Which of 8 crystals with the cubic perovskite structure had a lattice parameter a of 5.786 Å, within 0.080 Å? To find out, we calculated the lattice parameter a of one candidate at a time, using revPBE in VASP 6.6.1.

For every candidate, the mean atomic mass was known in advance. It is given in the table below.

| candidate | mean atomic mass (u) |
|---|---|
| BaZrO3 | 55 |
| SrVO3 | 37 |
| CsPbCl3 | 89 |
| CsSnI3 | 126 |
| GdVH3 | 42 |
| KFeF3 | 30 |
| KTaO3 | 54 |
| CsCaF3 | 46 |

From earlier results we knew that, for crystals with the cubic perovskite structure, the lattice parameter a mostly rose with the mean atomic mass. So when we needed a larger lattice parameter a, we looked at candidates with a higher mean atomic mass. We started with GdVH3. Its lattice parameter a was 3.699 Å. Since the value was too low, the next candidate needed a higher mean atomic mass. We took CsPbCl3 (89 u), which gave 5.830 Å. Since this matched the target of 5.786 Å closely enough, we had found the crystal we wanted.